This search uses PBEsol in the unnamed code to calculate the bulk modulus of 14 crystals that contain magnesium, one at a time, until one comes to 65.05 GPa within 5.00 GPa.

Earlier calculations already give the formation energy of each candidate:

| candidate | formation energy (eV/atom) |
|---|---|
| MgCdHg3Te5 (Imm2) | −0.3192 |
| MgSn3C4N8 (R-3m) | −0.0043 |
| Mg2ZnHgTeS3 (Cm) | −0.8314 |
| NaMgBO3 (C2/c) | −2.4479 |
| MgZn2Hg2Te5 (I-4m2) | −0.3646 |
| MgPb2S3 (P-3m1) | −0.8217 |
| Mg2SiGeSe6 (R3) | −0.5776 |
| Mg2AsI (P3m1) | −0.6432 |
| MgSnO3 (R-3) | −2.1604 |
| Mg4SiGeO8 (F-43m) | −2.6119 |
| MgZnAl2Ga2O8 (Imm2) | −2.4480 |
| MgZn4S4O (Imm2) | −1.1002 |
| Mg3Ni3As4 (P-43m) | −0.2943 |
| Mg2SiGeN4 (I-4) | −0.9467 |

Previous results for crystals that contain magnesium point to a simple pattern. Where the formation energy is higher, the bulk modulus is mostly lower, and the search follows that. For the first candidate, MgZn4S4O, the calculated bulk modulus is 82.50 GPa. That is too high, so a crystal with a higher formation energy is next: MgPb2S3, whose formation energy is −0.8217 eV/atom. It gives 64.98 GPa. This crystal meets the target, so the search is done.